Target: a mean nearest-neighbour distance of 1.9103 Å, within 0.0004 Å, for VAg3O4 (C2/c). Setting varied: biaxial strain in the (001) plane. Method: PBEsol in CP2K 2026.2. No setting other than 0, +1, +2 and +3 % can be run.

At 0 %, the first run yields 1.9156 Å. Starting from an end of the range gave a value that was too high. All remaining settings lie on one side, and +1 % is next. The result is 1.9131 Å. The linear estimate from the last two runs is about +2.1 %. The closest setting available is +2 %, which gives 1.9104 Å. The result lies close enough to 1.9103 Å, within the tolerance, and the search is complete.